Co4RuSi10 (Immm): finding the biaxial strain in the (001) plane that gives a chosen mean nearest-neighbour distance

For Co4RuSi10 (Immm), the mean nearest-neighbour distance depends on the biaxial strain in the (001) plane. Runs with PBE in the unnamed code are used to find where it equals 2.3330 Å, within 0.0007 Å. The available runs are limited to -1.5, -0.75, 0, +0.75 and +1.5 %.

At 0 %, the calculation yields 2.3296 Å. The value so far is too low. It is known that stretching a crystal usually moves its atoms apart. The next setting is therefore +0.75 %, on the side this points to. It gives 2.3330 Å. The result falls within the tolerance around the target. The search is complete after two runs.